Among 12 crystals of two elements, one with an elastic constant C11 within 8.00 GPa of 125.26 GPa is sought. Calculations are performed with PBEsol in VASP 6.6.1 for a single candidate at a time.

Earlier calculations provide the volume per atom for every candidate, as given in the following table.

| candidate | structure | volume per atom (Å³) |
|---|---|---|
| GaAs | Pa-3 | 20.8 |
| Co2Sb | P4/nmm | 13.8 |
| PtSb | NiAs type | 20.6 |
| InC | rock salt | 13.5 |
| VH2 | fluorite | 6.0 |
| Pt3Pb | Cu3Au type | 16.8 |
| AlFe | CsCl type | 11.5 |
| Hf3Be | P6_3/mmc | 18.2 |
| BeO | rock salt | 5.9 |
| AlCu | P4/nmm | 13.3 |
| Si7Sn | R3m | 21.6 |
| Si7C | P-43m | 17.2 |

The choice of candidates is guided by earlier results for crystals of two elements, in which a larger volume per atom mostly accompanies a lower elastic constant C11. The search begins with Si7C, which gives 180.73 GPa. The value is above the target. A larger volume per atom is therefore sought, and GaAs (20.8 Å³) is calculated next, giving 123.73 GPa. This crystal therefore meets the target of 125.26 GPa, and the search concludes after two runs.